### Matching a wanted ionisation energy among films with (100) faces

Our task is to find, among 13 films with (100) faces, a crystal whose ionisation energy is 5.9 eV, within 0.1 eV. Each candidate is calculated in turn with r2SCAN+rVV10, using the unnamed code.

Below is the band gap of each candidate, taken from earlier calculations.

| candidate | crystal structure | film | band gap (eV) |
|---|---|---|---|
| KLaTiO4(100) | P4/nmm | 7.6 Å | 3.39 |
| Ca2PtO4(100) | Pbam | 11.4 Å | 0.65 |
| Ga3As2P(100) | I-4m2 | 8.0 Å | 1.27 |
| InHO2(100) | Pmn2_1 | 16.7 Å | 2.26 |
| ThHfSi2O8(100) | I-4m2 | 10.3 Å | 4.70 |
| PbSe2(100) | I4/mcm | 12.8 Å | 0.23 |
| HfTiO4(100) | C2/m | 5.1 Å | 3.23 |
| Si5C(100) | I-4m2 | 3.6 Å, H-capped | 1.14 |
| CuSbS2(100) | Pnma | 12.0 Å | 0.32 |
| Ca4P2O(100) | I4/mmm | 11.3 Å | 0.34 |
| ZrTiO4(100) | Pmma | 9.7 Å | 2.63 |
| Al4GaP5(100) | Imm2 | 7.8 Å | 1.72 |
| Ca2SnO4(100) | Pbam | 14.3 Å | 2.11 |

To choose the next candidate, we use a trend seen in earlier results for films with (100) faces: where the band gap is larger, the ionisation energy is mostly higher as well.

Starting with PbSe2(100), we obtain 4.9 eV. We fall short of the target, so the next candidate is Ga3As2P(100), with a larger band gap of 1.27 eV. Its result is 5.3 eV. By a straight-line estimate, we want a band gap of about 2.83 eV. The remaining candidate closest to this is ZrTiO4(100), at 2.63 eV, and it gives 6.7 eV. A linear estimate from the last two results points to a band gap of about 1.85 eV. Of those left, Al4GaP5(100) is nearest at 1.72 eV. It gives 5.9 eV. This crystal meets the requirement, which completes the search.